At which pressure would the minimum direct gap of H15C14SO (P-1) come to 1.51 eV, within 0.01 eV? We answered this with SCC-DFTB+LJ runs in DFTB+. Structural relaxation had been done separately, with r2SCAN+D3(BJ). The available runs covered 0, 1, 2 and 4 GPa and no other settings.

At 0 GPa, the first result was 1.57 eV. With the first run at one end of the range and its value too high, the remaining settings all lay on one side. We ran 1 GPa next and obtained 1.51 eV. This was within the tolerance, and the search ended after two runs.